Search among crystals that contain lithium for a wanted density

Here the question is which of 12 crystals that contain lithium reaches a density of 5.92 g/cm³ within 0.20 g/cm³, answered by calculating one candidate at a time with RPBE+D3 in GPAW.

The mean atomic mass is already known for every candidate and is listed below.

| candidate | mean atomic mass (u) |
|---|---|
| LiBiSe3 (R-3c) | 90.57 |
| Li3PS4 (I-42m) | 22.50 |
| Li2LaCd (Heusler) | 66.30 |
| Li2LaAl (Heusler) | 44.94 |
| Li2LaGa (Heusler) | 55.63 |
| Li2LaIn (Heusler) | 66.90 |
| Li3As (P6_3/mmc) | 23.94 |
| NaLiCl2O8 (Amm2) | 19.07 |
| Li3P (P6_3/mmc) | 12.95 |
| Li3Sb (P6_3/mmc) | 35.65 |
| LiBiO3 (R-3c) | 52.78 |
| Li3Bi (P6_3/mmc) | 57.45 |

In earlier results for crystals that contain lithium, a higher mean atomic mass usually came with a higher density. Candidates were selected with this in mind.

To begin, Li2LaIn is taken, giving a density of 4.83 g/cm³.

Since the value is below the target, the next choice is LiBiSe3, whose mean atomic mass is higher at 90.57 u. The result is 5.99 g/cm³.

This crystal is therefore the one sought, and the search ends here.